# Search of crystals of space group C2/m for a given density

Target: a density of 4.326 g/cm³ within 0.100 g/cm³, among 10 crystals of space group C2/m. Each candidate is calculated in turn with PW91 in VASP.

Known mean atomic mass of the candidates:

| candidate | mean atomic mass (u) |
|---|---|
| Pb2SO5 | 66 |
| Sc2Al2InN5 | 33 |
| Te | 128 |
| Nb2O5 | 38 |
| SiGeSn2 | 85 |
| NaAuBr3 | 92 |
| CdPb5Te6 | 160 |
| Ti4ZnAu | 76 |
| Hf4ZnAu | 163 |
| S | 32 |

For crystals of space group C2/m, earlier results link a higher mean atomic mass mostly to a higher density. The search uses this to choose candidates. The search starts with NaAuBr3, whose density comes out as 4.772 g/cm³. Since the value is too high, the search moves to a lower mean atomic mass: SiGeSn2 (85 u), giving 4.887 g/cm³. The result for SiGeSn2 moved away from the target, against the rule of thumb, so mean atomic mass is not all that counts. The search goes on. Since the value is too high, the search moves to a lower mean atomic mass: Ti4ZnAu (76 u), giving 7.495 g/cm³. Ti4ZnAu moved the result away from the target, so the mean atomic mass is not the only factor. The search continues. Since the value is too high, the search moves to a lower mean atomic mass: S (32 u), giving 2.847 g/cm³. A straight line through the last two points calls for a mean atomic mass of about 46 u. Nb2O5, whose mean atomic mass is 38 u, comes nearest and gives 4.293 g/cm³. The value falls inside the tolerance, so the search stops with this crystal.